Using PBE+D3 in SIESTA 5.4.2, we searched for the strain along [100] under uniaxial stress at which Si2GeN4 (Imma) has a minimum direct gap of 1.899 eV, within 0.009 eV. Structural relaxation had been done with PBEsol before these calculations. Only -1.2, 0, +1.2 and +2.4 % are available as settings for the runs.

The first run, at +2.4 %, gives 1.718 eV. Since the first run used an extreme setting and came out too low, the search could only continue in one direction. 0 % was next and gave 1.833 eV. The linear estimate is -1.4 %. The nearest setting we can use is -1.2 %. It gives 1.903 eV. The result is close enough to 1.899 eV, so no further runs were needed.